Among 11 crystals that contain nitrogen, one with an effective hole mass of 0.39 mₑ, to within 0.04 mₑ, is sought. Each candidate is calculated in turn with TASK in GPAW. All calculations use crystal structures relaxed previously with PBEsol.

The following values of band gap come from earlier calculations on the candidates.

| candidate | structure | band gap (eV) |
|---|---|---|
| AlN | wurtzite | 5.784 |
| ScGaN2 | R-3m | 2.258 |
| PtAsN | P2_13 | 0.982 |
| PtN2 | Pa-3 | 1.628 |
| Sc2AlN3 | I4/mmm | 1.041 |
| MgSiSbN | P3m1 | 1.226 |
| ScGa2N3 | I-4m2 | 3.062 |
| HfGe5N8 | I-4 | 2.507 |
| Ca3SbN | Pm-3m | 1.404 |
| Li3N | P6_3/mmc | 2.584 |
| GaN | wurtzite | 3.142 |

Earlier results for crystals that contain nitrogen show that those with a larger band gap mostly have a larger effective hole mass. This trend guided the choice of candidates.

A first calculation for AlN yields 0.71 mₑ. This is too high, so a crystal with a smaller band gap is next: GaN, at 3.142 eV. It gives 0.46 mₑ. A straight line through the last two results puts the target at a band gap of about 2.402 eV. HfGe5N8 comes nearest among those left, at 2.507 eV, and gives 1.20 mₑ. The result for HfGe5N8 moved away from the target, against the rule of thumb. So the band gap is not all that counts, and the search goes on. Since the value is above the target, PtAsN is chosen for its smaller band gap of 0.982 eV. Its result is 0.38 mₑ. The crystal matches the target of 0.39 mₑ. The search ends after four runs.